The biaxial strain in the (110) plane is varied until the calculated volume per atom of W3MoO12 (I4mm) comes within 0.03 Å³ of 13.73 Å³. All runs use HSE06 in VASP 6.6.1. The admissible settings for a run are limited to -2, -1, 0, +1 and +2 %.

The initial run is made at 0 % and gives 13.92 Å³.

At this stage the result was too high. It is known that stretching a crystal usually gives it more volume. Accordingly, the search moved to -2 %, where the calculated value was 13.59 Å³.

A straight line through the last two runs reaches the target at about -1.2 %. The nearest available setting, -1 %, gives 13.75 Å³.

This satisfies the tolerance. In total the search comprised three runs.